For In4CdP4S (R3m), the band gap is to be brought to 1.342 eV, within 0.007 eV, by varying the biaxial strain in the (0001) plane. Calculations with HSE06 in VASP 6.6.1 supply the values. Results can be obtained at -1, 0, +1 and +2 %, but not at intermediate settings.

The search begins at +2 %, which gives 1.214 eV. A value too low at the extreme setting leaves settings on one side only. Of these, +1 % comes next. Its result is 1.298 eV.

The last step went the right way but not far enough. The next run, at 0 %, gives 1.338 eV. This is within the tolerance, and the search ends.